**How we picked a crystal by its minimum direct gap from crystals that contain aluminium**

We had 10 crystals that contain aluminium and wanted one with a minimum direct gap of 0.96 eV, give or take 0.07 eV. Each candidate took its own PBE+D3(BJ) calculation in GPAW, one after the other. We did not relax the structures in these runs. That had been done beforehand with LDA. The table below gave the mean atomic mass of each candidate, known before the search started.

| candidate | structure | mean atomic mass (u) |
|---|---|---|
| Al2InAs3 | I-4m2 | 65.59 |
| AlGa5AsP5 | Cm | 50.45 |
| AlN | wurtzite | 20.49 |
| AlInAsP | R3m | 61.92 |
| Al2AsP | P3m1 | 39.96 |
| GaAlP2 | P3m1 | 39.66 |
| Al3Ga5As5P3 | P3m1 | 56.07 |
| AlGaIn6N8 | P3m1 | 56.11 |
| AlIn2As2P | Cm | 72.91 |
| Al2SbAs | P3m1 | 62.66 |

We relied on a trend from earlier results for crystals that contain aluminium: a higher mean atomic mass mostly came with a smaller minimum direct gap. First up was AlGaIn6N8. Its minimum direct gap was 0.47 eV. With the result below the target, we chose AlGa5AsP5, which had a lower mean atomic mass at 50.45 u, and got 0.98 eV. So this was the crystal we had been looking for.